### NaTl (Fd-3m): search over biaxial strain in the (110) plane for a target density

Aim of this series: the biaxial strain in the (110) plane giving NaTl (Fd-3m) a density of 6.42 g/cm³ within 0.01 g/cm³, found from runs with PBE in VASP 6.6.1. Settings available for the runs: 0, +1, +2 and +3 %. Nothing in between could be run.

First run at 0 %: 6.66 g/cm³. The value so far was too high. Since stretching a crystal usually lowers its density, the next run used +2 %, on the side this pointed to, and gave 6.49 g/cm³. A linear estimate placed the target at about +2.8 %. The run was made at +3 % instead, as the nearest possible setting, and gave 6.42 g/cm³. The result lay within the tolerance, so the search stopped there.